Out of 9 point defects in crystals that contain carbon, I looked for one with a substitution energy of −2.19 eV, within 0.20 eV. Each candidate was calculated in turn using PET-MAD-S 1.6+D3(BJ) in UPET. The following table shows the change in volume per atom of each candidate, which was obtained in earlier calculations.

| candidate | crystal structure | defect | change in volume (%) |
|---|---|---|---|
| HfTiSi2C4 | P3m1 | In-doped, cell of 32 atoms | 2.7 |
| ScAl3C3 | P6_3/mmc | Pb-doped, cell of 56 atoms | 1.9 |
| Al2CS | R3m | N-doped, cell of 28 atoms | −1.2 |
| Si5Ge2SnC4 | R3 | As-doped, cell of 24 atoms | −0.2 |
| Si4SnC5 | P3m1 | N-doped, cell of 40 atoms | −0.5 |
| SiC | P6_3mc | P-doped, cell of 32 atoms | 3.8 |
| Si3SnC4 | P3m1 | Sb-doped, cell of 32 atoms | 2.7 |
| Si5Ge3C2 | C2 | Sn-doped, cell of 30 atoms | 1.7 |
| C | diamond | B-doped, cell of 54 atoms | 0.5 |

For point defects in crystals that contain carbon, earlier results suggest that a larger change in volume per atom usually goes with a higher substitution energy. This trend helped to decide which candidate to try next. The first candidate is B-doped C, and its substitution energy comes out as 0.74 eV. The value is above the target, so the next candidate has a smaller change in volume per atom. This is N-doped Al2CS (−1.2 %), which gives −2.32 eV. Since this is within the tolerance, the search ended here with the crystal that was being looked for, having needed two runs.